Which of these 10 crystals of two elements has a mean nearest-neighbour distance of 2.69 Å, within 0.03 Å? I answered this with r2SCAN calculations in VASP 6.6.1, one candidate after another.

For each candidate the table gives the known mean atomic mass.

```
candidate,mean atomic mass (u)
AlIn3 (Cu3Au type),92.9
GaTe (CsCl type),98.7
FeO (I4/mmm),35.9
WS2 (Fd-3m),82.7
GeTe (NiAs type),100.1
MoGe2 (I4/mmm),80.4
Si5Sn3 (Pm),62.1
WSb2 (Pnnm),142.5
PdRu (WC type),103.7
PbS (P6_3/mmc),119.6
```

The choice is guided by earlier results for crystals of two elements, where a higher mean atomic mass has mostly come with a larger mean nearest-neighbour distance. For FeO, the first candidate, I get 2.10 Å. That is too low, so I take a crystal with a higher mean atomic mass: WS2, with 82.7 u. It gives 2.42 Å. The last two results define a straight line that reaches the target at a mean atomic mass of about 122.2 u. Of the candidates not yet calculated, PbS (119.6 u) is closest, and its result is 2.89 Å. Drawing a straight line through the two most recent results, the target corresponds to a mean atomic mass of roughly 103.9 u. Of the candidates left, PdRu (103.7 u) is nearest, and its result is 2.71 Å. I stopped here, since this crystal fits the target of 2.69 Å.